Screening crystals of space group Cm for a target minimum direct gap

Our task is to find, among 12 crystals of space group Cm, a crystal whose minimum direct gap is 1.3 eV, within 0.2 eV. Each candidate is calculated in turn with HSE06@PBE, using GPAW. Before these calculations, the structures were relaxed with a different method, PBEsol. We start from the mean atomic mass of the candidates, known in advance and given in the following table.

| candidate | mean atomic mass (u) |
|---|---|
| Lu2AlGaS5O | 62.3 |
| YAl2Ga2InSb6 | 94.0 |
| GaInP2 | 61.6 |
| Al6SbAs3P2 | 47.5 |
| CdGe2SnN4 | 54.1 |
| Ga5As3P2 | 63.5 |
| Y2AlGaN4 | 41.3 |
| Sn2Pb4Te3Se3 | 140.5 |
| Zn3CdO4 | 46.6 |
| CsNa3Se6 | 67.6 |
| Al2GaN3 | 27.6 |
| SrHfTa2O8 | 63.0 |

A useful guide comes from earlier results for crystals of space group Cm. Those with a higher mean atomic mass mostly have a smaller minimum direct gap, so we pick candidates with this in mind.

The search opens with Y2AlGaN4. Its minimum direct gap is 2.5 eV. This is too high, so we turn to a crystal with a higher mean atomic mass: Ga5As3P2, whose mean atomic mass is 63.5 u. It gives 1.8 eV. A straight line through the last two results puts the target at a mean atomic mass of about 79.4 u. Among the crystals left, CsNa3Se6 comes nearest, with 67.6 u, and it gives 1.6 eV. Too high, then, and so the next candidate should have a higher mean atomic mass. We take YAl2Ga2InSb6 (94.0 u) and find 0.9 eV. The search stops here without finding the crystal. The rule we followed, together with what we have computed, points to a mean atomic mass between 67.6 u and 94.0 u, but no candidate left to try has a value there. Of the crystals examined, CsNa3Se6 came nearest, with 1.6 eV.